# Screening crystals that contain aluminium for a chosen formation energy

Which of 11 crystals that contain aluminium has a formation energy of -0.451 eV/atom, within 0.090 eV/atom? We calculate the formation energy one candidate at a time with MACE-MPA-0+D3(BJ) in MACE 0.3.16.

The table lists the volume per atom of each candidate from earlier calculations.

```
candidate    structure  volume per atom (Å³)
Y2AlGa2InN6         P1                  13.7
MgAl2SiO6        P-6m2                   9.7
Al2GaInO6        P-6m2                  11.0
AlInBAs2P       C222_1                  20.6
ScAl2InSe6          Cm                  23.7
AlGaIn2S6        P-6m2                  20.6
YAl2Cu3O6         C2/m                  11.6
ScAl3O6             Cm                  10.1
Al2InAsP2         Imm2                  22.7
Sc4AlInN6         C2/m                  10.9
GaAlP2          Pmn2_1                  20.3
```

We use a trend from earlier results for crystals that contain aluminium: where the volume per atom is larger, the formation energy is mostly higher.

1. For MgAl2SiO6, the first candidate, the formation energy is -2.716 eV/atom.
2. Below target. Al2InAsP2 has a larger volume per atom, 22.7 Å³, and gives -0.405 eV/atom.

That is the crystal we were after. The search ends.